## Finding a crystal with a given mean nearest-neighbour distance among crystals of space group Cm

Question: which of 11 crystals of space group Cm has a mean nearest-neighbour distance of 2.477 Å, within 0.040 Å? The mean nearest-neighbour distance is calculated for one candidate at a time with PBEsol in VASP. The table gives the known mean atomic mass of each candidate.

| candidate | mean atomic mass (u) |
|---|---|
| Ta3NbSe10 | 101.82 |
| AlGa5P3N3 | 42.55 |
| Si7GeC8 | 22.83 |
| GaPN2O | 28.94 |
| Ga4InBN6 | 40.71 |
| NaLiGe4N6 | 33.71 |
| BeCd5SeS5 | 67.53 |
| CsSrI3 | 120.25 |
| GaIn5Sb6 | 114.53 |
| Ga4InSb2As3 | 86.20 |
| Ga4Te2SeS3 | 70.92 |

Earlier results for crystals of space group Cm show that a higher mean atomic mass mostly goes with a larger mean nearest-neighbour distance. This guides the choice of the next candidate.

Starting with Si7GeC8, the mean nearest-neighbour distance comes out as 1.889 Å. Since the value is below the target, BeCd5SeS5 follows, with its higher mean atomic mass of 67.53 u. It gives 2.395 Å. Straight-line estimate: mean atomic mass 74.77 u. Next: Ga4Te2SeS3, at 70.92 u. Result 2.363 Å. The value for Ga4Te2SeS3 went the wrong way. The mean atomic mass is evidently not the only factor. A higher mean atomic mass should raise the result. Candidate Ta3NbSe10 (101.82 u) gives 2.457 Å. The target was 2.477 Å, and this crystal meets it. Search stopped after four runs.